In this part we want to find which of 12 crystals of space group P2_1/c has a Young's modulus of 119.73 GPa, within 7.00 GPa. The Young's modulus is calculated for one candidate at a time with MACE-MPA-0 in MACE. Earlier calculations give us the volume per atom of each candidate, listed in the following table.

```
candidate  volume per atom (Å³)
PdPtGe2                   16.64
VInSe4                    22.39
La2ScGaO6                 12.84
HfO2                      11.75
Ni2SiGe                   12.89
HfNbO4                    12.54
CaLa2ZrO6                 14.90
YTaO4                     13.48
Ca2Bi2O5                  17.07
CaMg2WO6                  12.00
YScAl2O6                  11.53
SnPTe3                    32.73
```

For crystals of space group P2_1/c, a larger volume per atom usually goes along with a lower Young's modulus, based on earlier results. This helped us choose the next candidate.

The first candidate is HfNbO4, and its Young's modulus comes out as 195.33 GPa.

Since this is too high, the next candidate should have a larger volume per atom. We chose Ca2Bi2O5 (17.07 Å³) and got 48.13 GPa.

Drawing a straight line through the two latest results, we expect the target near a volume per atom of 14.87 Å³. The closest remaining candidate is CaLa2ZrO6 at 14.90 Å³, which gives 149.17 GPa.

From a straight line through the last two results, the target lies at a volume per atom of about 15.53 Å³. The nearest candidate left is PdPtGe2, with 16.64 Å³, giving 115.18 GPa.

This crystal fits the target of 119.73 GPa, and the search ends after four runs.